# How the density of VW4N5 (P-6m2) depends on biaxial strain in the (0001) plane

The target is a density of 14.932 g/cm³ for VW4N5 (P-6m2), within 0.020 g/cm³. I varied the biaxial strain in the (0001) plane and calculated each setting with PET-OMAD-S in UPET. Any run would have to use one of -2.25, -1.5, -0.75 and 0 %.

The first run, at 0 %, gives 14.535 g/cm³.

Right now the value is too low. Since stretching a crystal usually lowers its density, I moved to -0.75 %. The value there is 14.663 g/cm³.

The linear estimate from the last two runs is about -2.33 %. I used -2.25 %, the closest setting, and got 14.933 g/cm³.

This one is within the tolerance. The search is finished.